## The minimum direct gap of crystals of two elements: finding a match to a target

Which of 14 crystals of two elements has a minimum direct gap of 3.5 eV, within 0.2 eV? The minimum direct gap is calculated with PBE0@PBE in GPAW, one candidate at a time. The crystal structures come from an earlier relaxation with PBE. The candidates and their known mean atomic mass are as follows:

| candidate | structure | mean atomic mass (u) |
|---|---|---|
| Li2O | antifluorite | 10.0 |
| Ta2O5 | Pmmn | 63.1 |
| Rb2Se | antifluorite | 83.3 |
| WO3 | R-3c | 58.0 |
| SiO2 | rutile | 20.0 |
| Ga2Te3 | Cc | 104.4 |
| BN | wurtzite | 12.4 |
| ZnS | wurtzite | 48.7 |
| CsI | CsCl type | 129.9 |
| BiSb | R3m | 165.4 |
| Li3Sb | P6_3/mmc | 35.6 |
| GeO2 | P3_121 | 34.9 |
| KCl | rock salt | 37.3 |
| CaO | rock salt | 28.0 |

Among crystals of two elements, a higher mean atomic mass mostly goes with lower values of minimum direct gap, according to earlier results. The search uses this.

For Li2O, the first candidate, the minimum direct gap is 7.6 eV. This is more than the target, which points toward a higher mean atomic mass. Rb2Se, with 83.3 u, gives 3.6 eV. Being close enough to 3.5 eV, this crystal ends the search.